**How the pressure sets the density of GeTe (R3m)**

Our aim is a density of 6.25 g/cm³ for GeTe (R3m), within 0.02 g/cm³, by choosing the pressure. We find the right setting through PBEsol calculations done with SIESTA 5.4.2. Only the following settings can be computed: 0, 1, 2 and 4 GPa.

We begin at 0 GPa, which gives 6.16 g/cm³. We know that pressure raises the density. With the current value too low, this points to 2 GPa as the next setting, and the run there gives 6.41 g/cm³. By a linear estimate through the last two runs, the target lies near 0.7 GPa. The run at 1 GPa, the nearest available setting, gives 6.26 g/cm³. With this, the target of 6.25 g/cm³ is met within the tolerance, and we stop.